## TaW2Mo2C5 (P3m1): matching a target change in volume per atom by varying the pressure

We searched for the pressure that gave TaW2Mo2C5 (P3m1) a change in volume per atom of -1.650 %, within 0.060 %. The calculations used PET-OMat-S in UPET 0.3.1. The available settings were 1.5, 3, 4.5 and 6 GPa. No others could be used.

First we tried 4.5 GPa. That gave -1.275 %. The value lay above the target. One run could not tell us which way to move. At 1.5 GPa, we got -0.435 %. We drew a straight line through the last two results. It hit the target near 5.8 GPa. We ran the closest setting, 6 GPa, and got -1.682 %. That fell within the tolerance. No further run was needed.